Choosing a crystal with a set mean nearest-neighbour distance from a group of crystals that contain arsenic

This search looked for a crystal among 12 crystals that contain arsenic with a mean nearest-neighbour distance of 2.655 Å, within 0.020 Å. The mean nearest-neighbour distance was computed one candidate at a time, with PET-MAD-S 1.6 in UPET 0.3.1.

The following table lists the candidates with their mean atomic mass, which did not need to be calculated.

```
candidate,mean atomic mass (u)
In2AsP (Pca2_1),83.88
MgSiSbAs (I2_12_12_1),62.27
Ag3AsS4 (I-42m),65.85
CaMg2AsN (C2/m),35.52
Al4AsN3 (R3m),28.11
GaAuAsP (R3m),93.15
TaNb3AsP3 (Cm),78.44
ZrCuSiAs (P4/nmm),64.44
Ga3Sb2As (P3m1),87.94
In4SbAs2N (Cm),93.11
Ag4AsBr (R-3m),97.72
Cs2AgAsBr6 (P4/mmm),92.80
```

Since earlier results for crystals that contain arsenic mostly paired a higher mean atomic mass with a larger mean nearest-neighbour distance, this was used to decide which candidate to try. For the first candidate, TaNb3AsP3, the mean nearest-neighbour distance was 2.545 Å. Since the result was below the target, I moved to a higher mean atomic mass and took Ga3Sb2As (87.94 u). This gave 2.554 Å. To bring the value up, a candidate with a higher mean atomic mass was needed. The choice was Ag4AsBr, at 97.72 u, and its result was 2.657 Å. This met the target: Ag4AsBr gave 2.657 Å, and three runs had been needed in total.